On the pressure required for a given Fermi velocity of ZnCu (CsCl type)

The question considered here is which pressure gives ZnCu (CsCl type) a Fermi velocity of 13.54 ×10⁵ m/s, to within 0.01 ×10⁵ m/s. It is answered with revPBE+D3(BJ) calculations carried out in VASP 6.6.1. These calculations start from structures that had already been relaxed with PBE. The set of settings at which calculations were possible is limited to 0, 2.5, 5, 7.5 and 10 GPa.

The first calculation, at 7.5 GPa, gives 13.58 ×10⁵ m/s. The value lies above the target. To establish the direction in which to proceed, a second run is made at 2.5 GPa, with the result 13.49 ×10⁵ m/s. A linear estimate from the last two runs places the target near 5.3 GPa. The closest setting that can be used is 5 GPa, and there the value is 13.54 ×10⁵ m/s. This lies within the tolerance around the target of 13.54 ×10⁵ m/s, and the search ends after three runs.